Among 15 crystals of space group P-6m2, we are looking for one whose density is 7.942 g/cm³, to within 0.400 g/cm³. Each candidate is calculated in turn with PET-OMat-S in UPET.

The mean atomic mass of the candidates is already available and is listed here.

<table>
<tr><th>candidate</th><th>mean atomic mass (u)</th></tr>
<tr><td>MgTaHg6</td><td>176.1</td></tr>
<tr><td>GdYN2</td><td>68.5</td></tr>
<tr><td>Fe7Ge4</td><td>61.9</td></tr>
<tr><td>Y2MgS4</td><td>47.2</td></tr>
<tr><td>Ti4AlCdC2</td><td>44.4</td></tr>
<tr><td>Co4WMo</td><td>85.9</td></tr>
<tr><td>LaCdGe</td><td>108.0</td></tr>
<tr><td>CoNi2Cu</td><td>60.0</td></tr>
<tr><td>Ti6NbCrC4</td><td>40.0</td></tr>
<tr><td>VCo2Pd2Ge</td><td>75.7</td></tr>
<tr><td>LaY2</td><td>105.6</td></tr>
<tr><td>InAgAu3Bi</td><td>170.4</td></tr>
<tr><td>Nb3AlN4</td><td>45.2</td></tr>
<tr><td>KMnCO3F</td><td>24.7</td></tr>
<tr><td>Rb4CuAsBr3</td><td>80.0</td></tr>
</table>

When choosing among crystals of space group P-6m2, it helps that a higher mean atomic mass has mostly gone with a higher density in earlier results for such crystals. We let this guide the search.

1. First up is VCo2Pd2Ge. Its density is 9.258 g/cm³.
2. The result is above the target. We therefore move to a lower mean atomic mass and try Fe7Ge4 (61.9 u), which gives 7.959 g/cm³.

This crystal matches the target of 7.942 g/cm³, so the search ends after two runs.